This brief searches 14 crystals that contain silicon for a mean nearest-neighbour distance of 1.8075 Å within 0.0300 Å. Candidates are calculated one by one with PBEsol in VASP. The mean atomic mass of each candidate is already known and is listed below.

| candidate | structure | mean atomic mass (u) |
|---|---|---|
| SiGe3O8 | Immm | 31.2 |
| Si3Ge3SnC | Pmm2 | 54.1 |
| Zr3SiO8 | Cmmm | 35.8 |
| MgAg2SiTe4 | Aem2 | 97.3 |
| Ru2SiGe | Pmn2_1 | 75.7 |
| PdPt2Si | Pmc2_1 | 131.2 |
| Ti3MoSi2Ge2 | Pmm2 | 55.1 |
| In2Ag2Si | Cm | 94.7 |
| TaSi4C5 | P3m1 | 35.3 |
| Na2Ga2SiGe3O12 | P1 | 31.2 |
| Co3IrSi3Ge | R3 | 65.7 |
| OsSi | NiAs type | 109.2 |
| Sc2SiGe | Amm2 | 47.7 |
| ZrTi2NbSi4 | Pmm2 | 49.0 |

The choice is guided by earlier results for crystals that contain silicon: where the mean atomic mass is higher, the mean nearest-neighbour distance is mostly larger too.

1. The search starts with PdPt2Si, which gives 2.3556 Å.
2. As the value is above the target, Ru2SiGe is chosen next for its lower mean atomic mass of 75.7 u. It yields 2.4546 Å.
3. Contrary to the rule of thumb, the result for Ru2SiGe moves away from the target, so the mean atomic mass is only a rough guide. The search continues. As the value is above the target, SiGe3O8 is chosen next for its lower mean atomic mass of 31.2 u. It yields 1.8314 Å.

The search ends with this crystal, which meets the target after three runs.